Calculations with PET-OMAD-S in UPET are used to determine the strain along [0001] under uniaxial stress at which GaAlAs2 (P3m1) has a lattice thermal conductivity at 300 K of 29.29 W/(m K), within 0.10 W/(m K). Runs can be carried out at 0, +1.2, +2.4 and +3.6 %, and at no other settings.

The search begins at 0 %, where the result is 30.04 W/(m K). Because the opening run at the extreme end of the range already produced a value above the target, the search could move in one direction only. At +1.2 % the result was 29.33 W/(m K). This lies within the tolerance, and the search ends.